Here the biaxial strain in the (110) plane is varied until the volume per atom of GaAs (zinc blende) comes to 23.065 Å³, allowing 0.050 Å³ either way. Each run is a bond-order calculation in LAMMPS. Runs can be set up at -1.2, 0, +1.2 and +2.4 %, but not at any setting other than these.

The first calculation is at +2.4 % and yields 23.445 Å³.
So far the result is too high, and because stretching a crystal usually gives it more volume, the search moves to 0 %. That run gives 22.715 Å³.
Drawing a straight line through the last two points puts the target near +1.2 %. I used +1.2 %, the closest available setting, and got 23.076 Å³.
That counts as a match for the target, and the search is finished after three runs.